Our goal is a volume per atom of 11.91 Å³ for MgZrO3 (Cm), within 0.03 Å³, and the setting we can change is the biaxial strain in the (001) plane. We find it by running r2SCAN calculations in VASP. Only the following settings are open to us for calculations: -3.6, -2.4, -1.2 and 0 %. Any answer must come from one of these.

To start, we run the calculation at 0 %. It gives 12.06 Å³. Let us use what we know from physics. The current value is too high, and stretching a crystal usually gives it more volume. That points us toward -2.4 %, and the calculation gives 11.73 Å³. The last two runs define a straight line, and that line reaches the target near -1.1 %. The closest setting on offer is -1.2 %. It gives 11.90 Å³. This is within the tolerance, so we stop. In total the search needed three runs.